The task is to find the biaxial strain in the (10-10) plane at which VSi2 (P6_422) has a mean nearest-neighbour distance of 2.439 Å, within 0.005 Å. The calculations are carried out with r2SCAN in the unnamed plane-wave code. Calculations can only be run at the following settings: -4.5, -3, -1.5 and 0 %.

At 0 %, the first calculation gives 2.472 Å. The value so far is too high. Since stretching a crystal usually moves its atoms apart, the next setting should be -3 %, which gives 2.409 Å.

From a straight line through the two most recent points, the target lies near -1.6 %. At -1.5 %, the nearest available setting, the result is 2.440 Å. This is within the tolerance, so the search stops here.